Among 8 films that contain ruthenium, one with a surface energy of 1.924 J/m², within 0.020 J/m², is sought. Each candidate gets its own SevenNet-l3i5 calculation in SevenNet 0.13.0. Earlier calculations give the mean nearest-neighbour distance of every candidate:

| candidate | crystal structure | film | mean nearest-neighbour distance (Å) |
|---|---|---|---|
| IrRu(110) | P4/mmm | 3.8 Å | 2.5502 |
| AlRu3(010) | Immm | 8.6 Å | 2.5894 |
| Ir3RuO8(010) | Cmmm | 9.5 Å | 1.9636 |
| NiRuSi2(001) | P2_1 | 13.7 Å | 2.3777 |
| Al4CoRu(11-20) | R-3m | 4.0 Å | 2.3449 |
| Al2NiRu(110) | P4/mmm | 10.5 Å | 2.4954 |
| LaRu2Si2(101) | I4/mmm | 11.7 Å | 2.5119 |
| NiRuSiGe(001) | P2_1 | 9.5 Å | 2.3540 |

Earlier results for films that contain ruthenium show that those with a larger mean nearest-neighbour distance mostly have a higher surface energy. This guides the choice. Starting with NiRuSiGe(001): 1.229 J/m². That is below the target, so the next candidate should have a larger mean nearest-neighbour distance: IrRu(110), whose mean nearest-neighbour distance is 2.5502 Å. It gives 1.936 J/m². Close enough to 1.924 J/m², so this crystal is the one looked for.